Among 10 crystals of four elements, a crystal with a mean nearest-neighbour distance of 2.47 Å within 0.03 Å is sought. The candidates are calculated one after another with MACE-MPA-0 in MACE.

For all candidates the mean atomic mass is available beforehand, as given below.

```
candidate,structure,mean atomic mass (u)
ZrTiGe2O8,P2/m,34
HfTi2Pb3O9,P4mm,69
ZrCoSi2Ge2,C2,59
InAgTeSe,I2_12_12_1,107
Au2SbAsO8,C2,60
Mg4Te2SeS,R3m,58
CuHgTeS,P-4m2,106
InGaZnO4,R3m,45
Pb8Sb4H2O,I4/mmm,144
Mn2FeCo2Ni7,Pm,58
```

Earlier results indicate that, within crystals of four elements, the mean nearest-neighbour distance mostly rises with the mean atomic mass: those with a higher mean atomic mass have a larger mean nearest-neighbour distance. The search was directed on this basis.

1. Calculation of InAgTeSe as the first candidate yields 2.71 Å.
2. This result is too high, so a crystal with a lower mean atomic mass is taken next: Au2SbAsO8, with a mean atomic mass of 60 u. It gives 1.86 Å.
3. A linear estimate from the two most recent results suggests a mean atomic mass of roughly 94 u. The closest candidate left is CuHgTeS, at 106 u, which yields 2.48 Å.

This crystal meets the target within the tolerance and is thus the one being looked for.